Task: find the pressure at which the density of Ba3Sn2Te7 (I4/mmm) reached 5.717 g/cm³, within 0.020 g/cm³. Calculations were run with MACE-MPA-0 in MACE. Settings available for the runs: 0, 0.5, 1 and 2 GPa. Nothing in between could be run.

Started at 0.5 GPa. Result: 5.633 g/cm³. Since the value was too low and pressure raises the density, the setting was moved to 1 GPa. That run gave 5.720 g/cm³. The result lay within the tolerance, so the search stopped there.